## Exercise: the share of Bi replaced by P that gives InBi (P4/nmm) a chosen volume per atom

Problem: for InBi (P4/nmm), which share of Bi replaced by P brings the volume per atom to 29.042 Å³ within 0.400 Å³? Each trial is a PBEsol calculation in GPAW 26.7.0. We may compute the crystal at 0, 25, 50, 75 and 100 % and at no other setting.

A first run at 100 % yields 21.206 Å³.
Too low already at the end setting: this leaves only the settings on one side. Trying 75 % next gives 23.996 Å³.
A straight line through the last two runs reaches the target at about 30 %. The nearest available setting is 25 %, which gives 27.623 Å³.
The last two runs, joined by a straight line, meet the target at about 5 %. At 0 %, the nearest setting, the result is 29.133 Å³.
This lies within the tolerance, so the search ends after four runs.